## Progress on a search of crystals of space group R-3m by volume per atom

Among 12 crystals of space group R-3m, we want one with a volume per atom of 11.5 Å³, accepting a deviation of up to 1.0 Å³. The candidates are run one by one with PBE in SIESTA 5.4.2. To guide the choice, the table gives the mean atomic mass of every candidate, which we already have.

| candidate | mean atomic mass (u) |
|---|---|
| Cs4TiSnI12 | 123 |
| Zn6AlSn | 67 |
| La2AgAu4Sn | 162 |
| Cs4HfSnI12 | 131 |
| Li3Ga2 | 32 |
| Cd2TeS | 96 |
| Ca2MgP2O8 | 23 |
| ZrTi2B6 | 28 |
| AlCd | 70 |
| BaAu4As2 | 154 |
| PdIr | 149 |
| Cs4ZrSnI12 | 126 |

We let earlier results guide the search. For crystals of space group R-3m, those with a higher mean atomic mass have mostly shown a larger volume per atom.

A first run for Cs4ZrSnI12 yields 46.8 Å³. Too high. We therefore moved to a lower mean atomic mass and took Ca2MgP2O8, with 23 u. It yields 11.3 Å³. With this value inside the tolerance, the search is complete and this crystal is the answer.